For Sn (diamond), I searched for the pressure that brings the volume per atom to 32.45 Å³ ± 0.20 Å³. All runs used PBE in Quantum ESPRESSO 7.5. Only the settings 0, 2, 4 and 6 GPa are open to me for calculations.

At 0 GPa, the first result was 36.56 Å³.

The value so far is too high. Since pressure lowers the volume per atom, I moved to 4 GPa, which gave 33.47 Å³.

The linear estimate from the two latest runs is 5.3 GPa. Taking the nearest setting, 6 GPa, I obtained 32.37 Å³.

The result lies within the tolerance of the target, so no further runs are needed.

The table below lists all runs described above in the order in which I made them.

\begin{tabular}{lr}
\hline
pressure (GPa) & volume per atom (Å³) \\
\hline
0 & 36.56 \\
4 & 33.47 \\
6 & 32.37 \\
\hline
\end{tabular}